The biaxial strain in the (010) plane at which the volume per atom of GaH3NF3 (Aem2) reaches 9.067 Å³, within 0.010 Å³, was determined from PBEsol calculations performed with VASP. No runs are possible at settings other than 0, +0.75, +1.5 and +2.25 %.

At 0 %, a value of 8.979 Å³ was obtained. The value obtained so far was too low. Since stretching a crystal usually gives it more volume, the search moved to +0.75 %, which gave 9.064 Å³. Agreement within the tolerance was thereby reached after two runs, and the search was ended.